### Search among crystals of space group I-4m2 that contain selenium for a prescribed volume per atom

Among 13 crystals of space group I-4m2 that contain selenium, a crystal with a volume per atom of 29.26 Å³, within 0.30 Å³, was sought. The volume per atom was calculated for one candidate at a time with PET-OMat-S in UPET. The mean atomic mass of each candidate, known beforehand, is listed below.

```
candidate	mean atomic mass (u)
Ga2AgAsSe2	80.03
In2AgAsSe2	95.06
GaGeSbSe4	82.86
Zn5TeSe2S2	67.66
CdHgSeS	106.01
Mg5SeS4	32.87
Cd5TeSe2S2	91.17
SnBi2Se4	121.79
Cd3Hg2Se5	113.33
ScSnSe2I	89.70
Mg5Se3S2	42.26
Hg5TeSe2S2	135.26
Zn2HgSe2S	86.89
```

For crystals of space group I-4m2 that contain selenium, earlier results indicate that the volume per atom tends to be larger when the mean atomic mass is higher. This was used to select the next candidate. First, Hg5TeSe2S2 was calculated. The result is 30.38 Å³. Too high. Moving to a lower mean atomic mass, the next candidate is SnBi2Se4 (121.79 u), which yields 29.98 Å³. Connecting the last two results by a straight line gives a mean atomic mass of about 97.54 u for the target. The next candidate, In2AgAsSe2 (95.06 u), gives 29.24 Å³. This crystal is the one sought, and the search ends after three runs.